# Matching a required volume per atom within crystals of the CdI2 type

This entry searches 13 crystals of the CdI2 type for a volume per atom of 10.1 Å³ within 0.8 Å³, calculating one candidate at a time by rev-vdW-DF2 in VASP 6.6.1.

The table below gives the known mean atomic mass of all candidates.

| candidate | mean atomic mass (u) |
|---|---|
| HfO2 | 70.16 |
| VS2 | 38.35 |
| TaSe2 | 112.96 |
| ZrS2 | 51.78 |
| CoN2 | 28.98 |
| SnO2 | 50.24 |
| Nb2C | 65.94 |
| MnBr2 | 71.58 |
| SnCl2 | 63.20 |
| CdCl2 | 61.10 |
| FeI2 | 103.21 |
| NiO2 | 30.23 |
| TiTe2 | 101.02 |

The choice is guided by a trend seen earlier for crystals of the CdI2 type. Where the mean atomic mass is higher, the volume per atom is mostly larger as well.

For CoN2, the first candidate, the result is 8.4 Å³. The result stays under the target, so the next candidate should have a higher mean atomic mass. For VS2, with 38.35 u, I get 16.7 Å³. A linear estimate from the last two results places the target near a mean atomic mass of 30.90 u. The closest remaining candidate is NiO2 (30.23 u). It gives 9.8 Å³. With this result the crystal matches the target, and I stop.